Target: Fermi velocity = 2.64 ×10⁵ m/s ± 0.20 ×10⁵ m/s. Candidates: 13 crystals that contain palladium. Method: PBEsol in Quantum ESPRESSO 7.5, one candidate per run.

Known volume per atom of the candidates (earlier calculations):

```
candidate     structure  volume per atom (Å³)
ZnAlPd     half-Heusler                  16.8
Mn2PdPt            Pmmm                  14.4
Fe2PdPt          P4/mmm                  13.3
VPd2               Immm                  13.9
Mn2FePd          P4/mmm                  12.5
Ni3Pd             P-6m2                  11.7
PdIrSi2            Pmm2                  13.6
Ni2PdSn         Heusler                  13.6
Li2Pd            P6/mmm                  13.5
YPd3         Cu3Au type                  16.7
Ni2Pd             P-3m1                  12.0
YPd2Sn          Heusler                  18.7
FePd3            P4/mmm                  13.9
```

Earlier results for crystals that contain palladium show that those with a larger volume per atom mostly have a higher Fermi velocity. This guides the choice of the next candidate. The first run, on YPd3, yields 4.07 ×10⁵ m/s. Too high. Next: Mn2PdPt, with a smaller volume per atom (14.4 Å³). Result: 5.56 ×10⁵ m/s. For Mn2PdPt the value departs from the target against the expected trend. Factors other than the volume per atom evidently contribute, and the search proceeds. Since the value lies above the target, Ni3Pd is chosen for its smaller volume per atom of 11.7 Å³. It yields 1.99 ×10⁵ m/s. A linear estimate gives about 12.2 Å³ for the volume per atom required. Among the candidates not yet calculated, Ni2Pd is closest at 12.0 Å³. Its result is 2.58 ×10⁵ m/s. This crystal is the one sought, and the search ends after four runs.